Which of 12 crystals that contain arsenic has a Debye temperature of 179 K, within 10 K? We calculate the Debye temperature for one candidate at a time with PET-OMAD-S in UPET 0.3.1.

The mean atomic mass is already known for each candidate:

| candidate | mean atomic mass (u) |
|---|---|
| Ga7As3N4 (R3m) | 54.92 |
| Al4Bi2SbAs (P-42m) | 90.32 |
| Al7InSb7As (Cm) | 76.93 |
| PdPtSbAs (P3m1) | 124.55 |
| B4Sb2AsP (R3m) | 49.08 |
| Hf3Cu4As2 (P-62m) | 104.39 |
| Al5Sb3As2 (Imm2) | 65.00 |
| Ga2In2Sb3As (R3m) | 101.16 |
| Si3As4 (P-43m) | 54.85 |
| TaNbMo2As8 (P1) | 88.76 |
| Lu4Sb2AsP (P2/m) | 131.16 |
| Al6SbAsP4 (C222) | 40.21 |

Among crystals that contain arsenic, a higher mean atomic mass mostly goes with a lower Debye temperature. Earlier results show this, and the search uses it.

First we calculate Ga7As3N4. The Debye temperature is 359 K. Too high. We pick a candidate with a higher mean atomic mass, Hf3Cu4As2 (104.39 u). The result is 299 K. This is too high. So a crystal with a higher mean atomic mass is next: Lu4Sb2AsP, with 131.16 u. It gives 176 K. This is the crystal the search looked for.